Which strain along [0001] under uniaxial stress gives ScGa2InN4 (P3m1) a uniaxial stress of −1.4 GPa within 0.1 GPa? Runs with CHGNet 0.3.0 in the chgnet package answer this. The available settings are limited to -1, -0.5, +0.5 and +1 %.

The first run, at −0.5 %, gives −0.9 GPa. The result is too high, and more stretching needs more tensile stress. The search therefore continues with −1 %, giving −1.4 GPa. That matches −1.4 GPa within tolerance, and the search stops here, after two runs.